Which of 12 crystals that contain iodine has a maximum zone-centre phonon frequency without LO shift of 312.91 cm⁻¹, within 8.00 cm⁻¹? To answer this, PBEsol calculations in the unnamed plane-wave code were run for one candidate at a time.

The volume per atom of each candidate was known from earlier calculations and is listed below.

| candidate | structure | volume per atom (Å³) |
|---|---|---|
| RbPbI2Br | P4/mmm | 45.82 |
| TlAg2I3 | Cmcm | 34.84 |
| InPbI3 | Cmcm | 39.13 |
| Na3CrI6 | P-31c | 35.43 |
| Cs2Pb2I3Br3 | Pmmm | 44.68 |
| LaSc2S4I | P4/mmm | 29.74 |
| CsPbI3 | cubic perovskite | 49.07 |
| Tl2ICl | Amm2 | 33.93 |
| Na2HIO | Pnma | 23.96 |
| Cs2WI6 | Fm-3m | 39.42 |
| LiCuIBr | P3m1 | 25.78 |
| Zn2SbI | P-6m2 | 24.41 |

For crystals that contain iodine, earlier results indicated that the maximum zone-centre phonon frequency without LO shift was mostly lower when the volume per atom was larger. Candidates were picked on that basis.

The search began with InPbI3, which gave 105.61 cm⁻¹. Below target, so the search moved to a smaller volume per atom: Na3CrI6 (35.43 Å³) gave 229.43 cm⁻¹. A linear estimate from the last two results placed the target near a volume per atom of 32.94 Å³. The closest candidate left was Tl2ICl, at 33.93 Å³, which gave 111.33 cm⁻¹. Tl2ICl did not follow the rule of thumb: its result moved away from the target. Factors besides the volume per atom played a part, and further candidates were calculated. Since the value fell short of the target, LaSc2S4I was chosen for its smaller volume per atom of 29.74 Å³. Its result was 314.61 cm⁻¹. After four runs, LaSc2S4I gave 314.61 cm⁻¹, meeting the target of 312.91 cm⁻¹.